The task is to find, among 17 crystals of four elements, a crystal with a density of 7.33 g/cm³. The tolerance is 0.20 g/cm³. The calculations use SevenNet-l3i5 in SevenNet 0.13.0, one candidate at a time.

The mean atomic mass of all candidates is already available. It is listed below.

```
candidate   structure  mean atomic mass (u)
La2LuScO6        P3m1                    59
PdPt2IrSi4         Pm                   100
Hg5Te2Se2S        R3m                   145
Ba3HfSn2O9       Cmmm                    65
Nb4PC2S         P-6m2                    57
TaAlPb2O6        Pmm2                    72
CaZnCdO3         P3m1                    44
AlGaPN         Pmc2_1                    35
ZrSnPb2O6      P4/mmm                    72
Ti2TaVSi8        C222                    46
HfTiPb2O6        I4/m                    74
TiAl2PbO6       I-42m                    41
Ga5Sb2PN2          Cm                    65
YSc2In2N5        C2/m                    48
TaFePb2O6      P4/mmm                    75
Sr3Cu2PbO6        P-1                    58
Nb2WCN2          I4mm                    68
```

Among crystals of four elements, a higher mean atomic mass mostly goes with a higher density. Earlier results show this. We use it to choose the next candidate. The first crystal tried is TaFePb2O6. The result is 9.38 g/cm³. Since the result is too high, the next candidate has a lower mean atomic mass. It is YSc2In2N5, whose mean atomic mass is 48 u. The calculation gives 6.19 g/cm³. Drawing a straight line through the two latest results gives a mean atomic mass of about 58 u. The nearest candidate left is Sr3Cu2PbO6, with a mean atomic mass of 58 u. Its result is 6.38 g/cm³. The value is too low. We therefore choose a crystal with a higher mean atomic mass. That crystal is ZrSnPb2O6, with 72 u. It gives 8.27 g/cm³. This is above the target. A lower mean atomic mass should help. La2LuScO6 has a mean atomic mass of 59 u, and its result is 6.81 g/cm³. This result is too low. A crystal with a higher mean atomic mass is tried next. That is Ba3HfSn2O9, with a mean atomic mass of 65 u. It gives 7.30 g/cm³. This crystal meets the target within the tolerance. No further candidates are needed.